**Crystals that contain copper: locating a crystal with a chosen mean nearest-neighbour distance**

This search covers 14 crystals that contain copper. We seek a mean nearest-neighbour distance of 2.30 Å within 0.02 Å. Each candidate is calculated in turn with vdW-DF-C09 in SIESTA 5.4.2.

We already know the mean atomic mass of all candidates. The table shows it.

| candidate | mean atomic mass (u) |
|---|---|
| SrCu2O2 (I4_1/amd) | 49.34 |
| Al6CuPt3Ir2 (Cmmm) | 99.59 |
| CuBiS2 (Amm2) | 84.16 |
| Al4Cu2AsPSe4 (C222) | 54.73 |
| AlCuS2 (P6_3/mmc) | 38.66 |
| AlGaCu2Se4 (I-4) | 67.46 |
| Ba2CuSb2O6 (I4/mmm) | 61.61 |
| GaCuSe2 (I-42d) | 72.80 |
| CuO (rock salt) | 39.77 |
| Cu5SeS4 (R3m) | 52.49 |
| AlCuSe2 (I-42d) | 62.12 |
| Al3Cu2Ag (Fmm2) | 52.65 |
| CoNi2Cu3P3 (Amm2) | 51.10 |
| ScGaCu2O4 (P2/m) | 38.22 |

Earlier results for crystals that contain copper show that a higher mean atomic mass mostly goes with a larger mean nearest-neighbour distance. This guides the choice.

The search begins with CuO, which gives 2.09 Å.

Since this is too low, a crystal with a higher mean atomic mass is taken next: Al4Cu2AsPSe4, with a mean atomic mass of 54.73 u, which gives 2.41 Å.

Linear estimate: a mean atomic mass of about 49.59 u. Nearest remaining candidate: SrCu2O2, at 49.34 u. Result: 1.96 Å.

A straight line gives about 53.41 u for the mean atomic mass. Among the remaining crystals, Al3Cu2Ag (52.65 u) is nearest. The result is 2.51 Å.

Too high, so a crystal with a lower mean atomic mass is tried: CoNi2Cu3P3, at 51.10 u, which gives 2.29 Å.

This crystal matches the target of 2.30 Å. No further candidates are needed.